**Finding a crystal with a target minimum direct gap among crystals of space group P-43m**

This search goes through 8 crystals of space group P-43m to find one whose minimum direct gap is 2.901 eV, within 0.070 eV. Candidates are run one at a time with B3PW91 in PySCF. The relaxation of the structures was carried out with PBEsol, before the calculations reported here.

Each candidate's mean atomic mass is known in advance. The values are:

\begin{tabular}{lr}
\hline
candidate & mean atomic mass (u) \\
\hline
Si3C5 & 18.0 \\
Si3Ge4Sn & 61.7 \\
Si3Ge5 & 55.9 \\
Al4AsP3 & 34.5 \\
Al4Sb3As & 68.5 \\
AlB3P4 & 22.9 \\
Si3Sn5 & 84.7 \\
In4As3P & 89.4 \\
\hline
\end{tabular}

Among crystals of space group P-43m, a higher mean atomic mass has mostly gone with a smaller minimum direct gap in earlier results, and the search uses this to choose the next candidate.

Our first calculation, for Si3Sn5, gives a minimum direct gap of 0.877 eV. The result is below the target. We move to a crystal with a lower mean atomic mass, Si3C5 at 18.0 u, and obtain 2.865 eV. Si3C5 meets the target with 2.865 eV, after two runs.